# Screening of single layers for a chosen ionisation energy

I wanted to find which of 13 single layers has an ionisation energy of 5.40 eV, within 0.10 eV, calculating the ionisation energy for one candidate at a time with HSE06 in VASP. Structural relaxation was done separately, with PBEsol, before these runs.

From earlier calculations I already have the band gap for every candidate, as shown in the following table.

<table>
<tr><th>candidate</th><th>band gap (eV)</th></tr>
<tr><td>Sr2SbPSe6</td><td>2.6</td></tr>
<tr><td>Sn3Se2S4</td><td>1.8</td></tr>
<tr><td>Zr2SeS3</td><td>1.5</td></tr>
<tr><td>Na2ReI3Br3</td><td>2.5</td></tr>
<tr><td>GeSnSb4Se8</td><td>0.7</td></tr>
<tr><td>HfO2</td><td>6.6</td></tr>
<tr><td>Pt3TeSe3S2</td><td>2.0</td></tr>
<tr><td>NbReW2S8</td><td>1.6</td></tr>
<tr><td>MgHgCl4</td><td>4.2</td></tr>
<tr><td>CuBr</td><td>3.2</td></tr>
<tr><td>ZnBiSbTe4</td><td>0.8</td></tr>
<tr><td>CdBiSbTe4</td><td>1.0</td></tr>
<tr><td>Sb2O3</td><td>4.7</td></tr>
</table>

Among single layers, earlier results indicate that a larger band gap usually comes with a higher ionisation energy. This tells me which candidate to try.

I started with HfO2 and obtained 9.06 eV.

To bring the value down, I picked Zr2SeS3, with a smaller band gap (1.5 eV), and got 6.54 eV.

The result is above the target. Next came GeSnSb4Se8, with a smaller band gap of 0.7 eV, which gave 5.36 eV.

That matches the target of 5.40 eV within the tolerance, so this is the crystal I was after.